The number of layers at which the minimum direct gap of GaInSe2 (R3m) reaches 2.16 eV within 0.06 eV is sought. It is determined by r2SCAN+D4 calculations with VASP. All structures had been relaxed with PBE+D3(BJ) before the values were calculated. Results can be obtained at 1, 2, 3 and 4 layers and at no intermediate or additional settings.

At 4 layers, a value of 0.93 eV is obtained. The opening run at the outermost setting gave too low a value. The search was accordingly continued on the only side left, with 3 layers, for which 1.17 eV was obtained. The last step went the right way but not far enough, so 2 layers is tried next. It gives 1.50 eV. Since the target has not yet been reached in this direction, 1 layer is taken next, with the result 2.14 eV. This result lies within the tolerance of the target value, so no further runs were made.